The aim is to identify which of 10 elemental crystals has a transverse speed of sound of 2.780 km/s, within 0.070 km/s. The transverse speed of sound is calculated for one candidate at a time, using SevenNet-l3i5 in SevenNet 0.13.0.

Values of the mean nearest-neighbour distance from earlier calculations are available for each candidate and are shown in the table below.

```
candidate,structure,mean nearest-neighbour distance (Å)
Ti,fcc,2.9048
Ca,fcc,3.9102
Te,P3_121,2.8819
Te,Pm-3m,3.1969
Pd,fcc,2.7964
Tc,fcc,2.7462
Ni,fcc,2.4835
As,Pm-3m,2.7268
Fe,fcc,2.4702
Se,Pm-3m,2.8277
```

Earlier results for elemental crystals show that those with a larger mean nearest-neighbour distance mostly have a lower transverse speed of sound. This relation is used to guide the choice of candidates.

Starting with Ca, the result obtained is 2.137 km/s. The value lies below the target. The search therefore moves to Te (Pm-3m), whose mean nearest-neighbour distance of 3.1969 Å is smaller, and obtains 1.047 km/s. The calculation for Te (Pm-3m) moves the result away from the target. Since this contradicts the rule of thumb, the mean nearest-neighbour distance cannot be the only relevant factor. The search proceeds with the remaining candidates. As the result is too low, a candidate with a smaller mean nearest-neighbour distance is taken next. For Fe (2.4702 Å), the calculation gives 2.812 km/s. This crystal is therefore the one sought, and the search ends after three runs.